The aim here is to find the pressure at which Al2AsP (P3m1) has a volume per atom of 21.86 Å³ to within 0.03 Å³. We address this with PBE in VASP. Runs are available at 0, 0.5, 1, 1.5 and 2 GPa and at no other settings.

A first run at 1.5 GPa returns 21.73 Å³. The value so far is too low. Since pressure lowers the volume per atom, the next run moved to 1 GPa, which gave 21.87 Å³. That result lies within the tolerance, and no further runs were needed. The search took two runs in total. If we interpolate between the calculated points, a value of exactly 21.86 Å³ corresponds to about 1.036 GPa.